## The lattice parameter a of Hf2Ti2AlN3 (P-3m1) as a function of pressure

We searched for the pressure that brought the lattice parameter a of Hf2Ti2AlN3 (P-3m1) to 3.071 Å, to within 0.003 Å, using PBEsol calculations in Quantum ESPRESSO 7.5. Only a fixed set of settings was available for the simulations: 0, 4, 8 and 16 GPa.

The initial run was made at 4 GPa and gave 3.055 Å. The value so far was too low. Since pressure usually shortens the lattice parameters, the next run used 0 GPa, which gave 3.073 Å. That was close enough to 3.071 Å, and the search ended after two runs. An interpolation between the runs put the exact value of 3.071 Å at about 0.44 GPa.